Finding the biaxial strain in the (111) plane that gives Mn4C (Pm-3m) a chosen density

Using SevenNet-l3i5 in SevenNet, I searched for the biaxial strain in the (111) plane at which Mn4C (Pm-3m) has a density of 7.295 g/cm³, within 0.010 g/cm³. The answer has to come from runs at -3, -2, -1 and 0 %, as I cannot run at any other setting.

A first calculation at 0 % gives 7.214 g/cm³. So far the value is too low. Since stretching a crystal usually lowers its density, I moved to -1 %, which gives 7.290 g/cm³. This is within the tolerance, so I ended the search here.